A crystal with a given ionisation energy among films that contain silicon

Among 11 films that contain silicon, we look for one with an ionisation energy of 6.6 eV, to within 0.2 eV. Candidates are calculated one after another with PBE in the unnamed plane-wave code.

Before the search, the mean nearest-neighbour distance of each candidate is known from previous calculations, as listed below.

| candidate | crystal structure | film | mean nearest-neighbour distance (Å) |
|---|---|---|---|
| HfSiO4(110) | I4_1/amd | 9.4 Å | 1.7270 |
| K2SiPbTe4(010) | C2/m | 4.2 Å | 2.8744 |
| SiGe2Pb3C6(10-10) | P31m | 5.2 Å | 1.8851 |
| Mg4SiGe(101) | P4/mmm | 3.6 Å | 2.7161 |
| Al4SiC2(11-20) | R-3m | 7.1 Å | 2.0379 |
| Si2N2O(010) | Cmc2_1 | 11.1 Å | 1.6600 |
| SiGeN2O(010) | Cm | 4.5 Å | 1.6922 |
| HfSi2O6(001) | – | 8 Å, Hf at the surface | 1.7761 |
| MgSiO3(001) | C2/m | 11.1 Å | 1.7026 |
| NbSiC2(11-20) | P3m1 | 4.8 Å | 1.8988 |
| SiGeO4(100) | Cmmm | 12.3 Å | 1.7820 |

Earlier results for films that contain silicon show that those with a larger mean nearest-neighbour distance mostly have a lower ionisation energy. This guides the choice of the next candidate. We start with NbSiC2(11-20) and obtain 4.7 eV. The value falls short of the target. A crystal with a smaller mean nearest-neighbour distance is next, SiGeN2O(010) with 1.6922 Å, and it gives 6.3 eV. This is too low, so the next candidate has a smaller mean nearest-neighbour distance: Si2N2O(010), at 1.6600 Å. It gives 6.6 eV. This crystal is the one sought, and the search ends.